The aim is to find, among 9 crystals of space group P4/mmm, one with a density of 2.57 g/cm³ within 0.20 g/cm³. Candidates are calculated one by one using r2SCAN+D3(BJ) in VASP.

Below, the candidates are listed together with their mean atomic mass, which is known beforehand.

```
candidate,mean atomic mass (u)
Mg4SiGe,32.99
CsLaGe2O6,51.31
Sr2SeS,71.57
GaAgO2,52.40
CsLaPb2O6,78.22
K2CaH2Br2,40.01
Na2CdCl2F2,38.18
Na4SrTe2F2,52.53
HgSiF6,42.83
```

In earlier results for crystals of space group P4/mmm, crystals whose mean atomic mass is higher mostly have a density that is higher as well. This trend steers the search.

The calculation for CsLaGe2O6, the first candidate, yields a density of 7.18 g/cm³. As the value exceeds the target, a crystal with a lower mean atomic mass is chosen next. This is Mg4SiGe, at 32.99 u, and the result is 2.62 g/cm³. This is the crystal the search was looking for, so it ends here.